## A wanted lattice parameter a for AlGaBN3 (Cm): finding the right pressure

Here it is shown how the pressure can be found at which the lattice parameter a of AlGaBN3 (Cm) equals 10.3633 Å to within 0.0200 Å. Each run is a calculation with LDA in CP2K 2026.2. The choice of settings is limited, since a run can be set up only at 0, 4, 8 and 16 GPa.

The search is started at 8 GPa, where 10.2844 Å is obtained.

So far the result is too low. It is known that pressure usually shortens the lattice parameters. Accordingly, 4 GPa is tried next, and 10.3648 Å is obtained.

The required accuracy has been reached, and the search is finished with two runs.